### Screening crystals that contain indium for a given effective hole mass

Which of 10 crystals that contain indium has an effective hole mass of 0.77 mₑ, within 0.03 mₑ? The effective hole mass is calculated with mBJ in VASP 6.6.1, one candidate at a time. All crystal structures had first been relaxed with PBE.

The candidates and their band gaps, known from earlier runs:

| candidate | band gap (eV) |
|---|---|
| Al2GaInN4 (Pm) | 2.5 |
| AlIn3Sb2P2 (Cm) | 0.7 |
| AlGaIn6N8 (Cm) | 1.2 |
| CsInTeSe (Fmmm) | 2.1 |
| Li2GaInO4 (C222_1) | 4.3 |
| Al4GaIn3As2P6 (Cm) | 1.8 |
| Y2ScInN4 (R3m) | 1.8 |
| GaInN2 (R3m) | 1.0 |
| TaInSn2O6 (P4/mmm) | 2.5 |
| Al2GaIn2N5 (Cm) | 2.0 |

Within crystals that contain indium, earlier results suggest that a larger band gap mostly means a larger effective hole mass. Candidates picked with that in mind. Began with GaInN2 and got 0.41 mₑ. Since the last result is too low, tried Al4GaIn3As2P6 (a larger band gap, 1.8 eV) and got 0.33 mₑ. Al4GaIn3As2P6 breaks the rule of thumb, moving away from the target. So the band gap does not settle the matter by itself. Carrying on. Since the last result is too low, tried Al2GaInN4 (a larger band gap, 2.5 eV) and got 0.78 mₑ. Match found: this is the crystal that was looked for. Search closed.